We want the biaxial strain in the (001) plane at which the mean nearest-neighbour distance of SnSeS (P1) reaches 2.600 Å, within 0.001 Å, and we find it with LDA calculations in CP2K 2026.2. The settings we can actually compute are -0.5, 0, +0.5 and +1 %, and that is the full list.

We start at +0.5 % and get 2.604 Å.

Right now we are too high. Here the physics helps: stretching a crystal usually moves its atoms apart. That points us to 0 %, which gives 2.600 Å. This one lands close enough to 2.600 Å, inside the tolerance, and the search ends.